Question: at which pressure does the minimum direct gap of PbO (Pbcm) reach 2.95 eV, within 0.02 eV? We answer this with HSE06 calculations in VASP. All calculations start from structures relaxed with r2SCAN+rVV10. Only the settings 0, 1, 2, 3 and 4 GPa are available for runs.

The first run, at 0 GPa, gives 3.24 eV.

Run one sat at the edge of the available settings. The value it gave was too high. So the search can only move one way from here. Next up is 2 GPa, which gives 3.03 eV.

A straight line through the last two runs reaches the target at about 2.8 GPa. The nearest available setting is 3 GPa, which gives 2.95 eV.

This value is close enough to the target of 2.95 eV. The search took three runs.